Biaxial strain in the (0001) plane as a handle on the density of KNbSe2 (P6_3/mmc)

Using PBE in VASP, we vary the biaxial strain in the (0001) plane for KNbSe2 (P6_3/mmc) until its density comes to 5.426 g/cm³, within 0.010 g/cm³. We can run the calculations at -3, -2, -1 and 0 %, and at no other settings.

Starting at −1 %, we get 5.254 g/cm³. Because stretching a crystal usually lowers its density, a value that is too low calls for −2 % next. This run gives 5.336 g/cm³.

A linear estimate from the last two runs puts the target near −3.1 %. We run at −3 %, the closest setting available, and get 5.420 g/cm³. That is close enough to the target of 5.426 g/cm³, and the search stops.